### Finding the biaxial strain in the (0001) plane that gives SrMg2Sb2 (P-3m1) a target mean nearest-neighbour distance

The question is which biaxial strain in the (0001) plane brings the mean nearest-neighbour distance of SrMg2Sb2 (P-3m1) to 2.991 Å within 0.003 Å. I calculate this with PBEsol in VASP 6.6.1. My calculations cover -2, -1, 0, +1 and +2 % and nothing else.

The run at 0 % comes first and gives 2.962 Å.
So far the result is too low, and stretching a crystal usually moves its atoms apart. I therefore tried +1 % next and got 2.981 Å.
Still short of the target, though on the right track, I continue to +2 % and obtain 2.992 Å.
It meets the target of 2.991 Å within the tolerance, so I made no further runs.